Choosing the pressure for a wanted density of GaGeBiS4 (I-4m2)

Question: at which pressure does the density of GaGeBiS4 (I-4m2) reach 5.17 g/cm³, within 0.01 g/cm³? Calculations with PBE in Quantum ESPRESSO answer it. We can run at 0, 0.5, 1 and 1.5 GPa only.

At 0 GPa, the first run gives 5.07 g/cm³.
The value so far is too low. Since pressure raises the density, the next run uses 0.5 GPa, which gives 5.12 g/cm³.
From the last two runs, a straight line points to about 1.00 GPa. Running at the nearest setting, 1 GPa, gives 5.17 g/cm³.
With 5.17 g/cm³ at 1 GPa, the target is reached after three runs.

Below are all runs from this page, in the order they were made.

| pressure (GPa) | density (g/cm³) |
|---|---|
| 0 | 5.07 |
| 0.5 | 5.12 |
| 1 | 5.17 |